At which thickness of a film with (11-20) faces does the density of states near the Fermi level of BaSi2 (CdI2 type) come to 0.581 states/eV per atom, within 0.010 states/eV per atom? Calculations with RPBE, run in VASP, are used to settle this. Before these calculations, the crystal structures had been relaxed with a different method, PBE. The available settings are 6.1, 8.2, 10.2 and 12.2 Å, and runs at any other setting are not possible.

Starting at 10.2 Å, the workflow obtains 0.305 states/eV per atom.
The value lies below the target. Since one run alone does not reveal the direction, a second run is made at 12.2 Å, which gives 0.304 states/eV per atom.
The value moved away from the target, so the next run is made on the other side, at 6.1 Å, giving 0.578 states/eV per atom.
The result is within the tolerance, so the workflow accepts it and stops the search.

Each run mentioned above appears in the table below, listed in the order of execution.

| thickness (Å) | DOS within 0.2 eV of the Fermi level (states/eV per atom) |
|---|---|
| 10.2 | 0.305 |
| 12.2 | 0.304 |
| 6.1 | 0.578 |